# Search over the biaxial strain in the (001) plane for a specified volume per atom in TaNb3N4 (Pmm2)

Target: a volume per atom of 10.444 Å³ for TaNb3N4 (Pmm2), within 0.020 Å³. The setting varied is biaxial strain in the (001) plane, and each run is carried out with PBE in VASP. No intermediate settings are available, as runs are limited to -3, -2, -1 and 0 %.

A first calculation at 0 % returns 10.727 Å³. Because stretching a crystal usually gives it more volume and the current value is too high, the workflow selects -1 % as the next setting. It returns 10.583 Å³.

The last two runs, joined by a straight line, point to about -2.0 %. Running at the nearest available setting, -2 %, gives 10.439 Å³. The result is close enough to 10.444 Å³, and the search stops here after three runs.